**Determination of the pressure at which Nb2VN3 (Immm) attains a specified lattice parameter b**

The pressure at which the lattice parameter b of Nb2VN3 (Immm) reaches 4.302 Å, within 0.001 Å, is sought. It is determined by calculations with PBEsol in VASP. The available settings are restricted to 0, 1.5, 3 and 4.5 GPa.

The search is begun at 0 GPa, where 4.309 Å is found. Because pressure usually shortens the lattice parameters, a value that is too high indicates on which side the search should continue. Accordingly, 1.5 GPa is tried next, and 4.302 Å is obtained. The tolerance is met, and no further runs are needed. In all, two runs were made.